Using PBE+D3(BJ) in VASP, the formation energy is calculated for candidates from a set of 9 crystals that contain vanadium, one after another, until one reaches −0.9075 eV/atom within 0.0400 eV/atom. From earlier calculations, the mean nearest-neighbour distance is known for every candidate. The values are shown below.

| candidate | mean nearest-neighbour distance (Å) |
|---|---|
| VSnS4 (P-6m2) | 2.4840 |
| VNiS4 (P-6m2) | 2.2923 |
| ZrVSe2S2 (P-3m1) | 2.5287 |
| VTe2 (CdI2 type) | 2.6753 |
| VOF3 (P-42_1m) | 1.7280 |
| VBrClO (Imm2) | 2.1326 |
| HfTaVS6 (P3m1) | 2.4530 |
| VSbI4Cl4 (Pmmm) | 2.5587 |
| VWMo2S3O5 (Cm) | 2.0960 |

Earlier results for crystals that contain vanadium show that those with a larger mean nearest-neighbour distance mostly have a higher formation energy. This guides the choice of candidates.

The first candidate is VTe2, whose formation energy comes out as −0.2924 eV/atom.

Because the last result is too high, the search moves to a crystal with a smaller mean nearest-neighbour distance, namely HfTaVS6 (2.4530 Å). The result is −1.2202 eV/atom.

Drawing a straight line through the two most recent results points to a mean nearest-neighbour distance near 2.5279 Å. Among the crystals left, ZrVSe2S2, at 2.5287 Å, is nearest, and its result is −1.0478 eV/atom.

A straight line through the last two results places the target at a mean nearest-neighbour distance of about 2.5903 Å. Of the remaining candidates, VSbI4Cl4 comes nearest, with 2.5587 Å, and it gives −0.7912 eV/atom.

The search ended without a match. Judging from the results so far and the rule that guided the search, the sought crystal should have a mean nearest-neighbour distance between 2.5287 Å and 2.5587 Å, but none of the untried candidates falls in that range. The closest result, −0.7912 eV/atom, belonged to VSbI4Cl4.